Finding the pressure that gives NbAlO4 (P-4m2) a chosen density

We ask at which pressure the density of NbAlO4 (P-4m2) reaches 5.160 g/cm³, within 0.010 g/cm³, and answer with optB88-vdW calculations in VASP. The answer has to come from a fixed set of settings, because runs are possible only at 0, 2, 4, 6 and 8 GPa.

A first calculation at 0 GPa gives 5.098 g/cm³. The value so far is too low. Since pressure raises the density, we move to 2 GPa, which gives 5.153 g/cm³. This result meets the target within the tolerance, and the search ends.